# Which of the crystals that contain silicon has the wanted effective electron mass

Which of 12 crystals that contain silicon reaches an effective electron mass of 0.29 mₑ, within 0.06 mₑ? r2SCAN calculations in GPAW 26.7.0 test one candidate at a time. The table lists the band gap of each candidate, as known from earlier calculations.

| candidate | band gap (eV) |
|---|---|
| CdSi2SnO6 (C2/c) | 3.4 |
| SiO2 (C222_1) | 6.4 |
| Si4GePbN8 (Pm) | 2.0 |
| SiGe4SnN8 (Pm) | 2.4 |
| Si3CO8 (C2/m) | 3.6 |
| Mg2SiSnO6 (Cm) | 2.9 |
| Sr4Al3GaSi4H4 (P3m1) | 0.7 |
| TiSiO4 (P321) | 4.2 |
| Si3GeC2N8 (Pm) | 2.0 |
| ZrSi2SnSO7 (Cm) | 2.3 |
| HfSiO4 (Fmmm) | 4.8 |
| Si3CO8 (P3m1) | 5.9 |

Since a larger band gap has mostly meant a larger effective electron mass for crystals that contain silicon in earlier results, the next candidate is picked by its band gap. CdSi2SnO6 comes first. Its effective electron mass is 1.70 mₑ. This is too high. The next candidate should have a smaller band gap. Sr4Al3GaSi4H4, at 0.7 eV, gives 0.27 mₑ. This crystal fits the target, so the search stops here.